The volume per atom of BaSrZr2O6 (Pmm2) is to be brought to 15.43 Å³, within 0.03 Å³, by choosing the biaxial strain in the (001) plane. Calculations use MACE-MPA-0 in MACE. Only the settings -1.5, -0.75, 0, +0.75 and +1.5 % are available for calculation.

Starting at +0.75 %, the result is 15.29 Å³. The last result was too low. The relevant physical fact is that stretching a crystal usually gives it more volume. Accordingly, +1.5 % was chosen next. This run gave 15.45 Å³. The deviation from 15.43 Å³ is within the tolerance. In total, the search took two runs.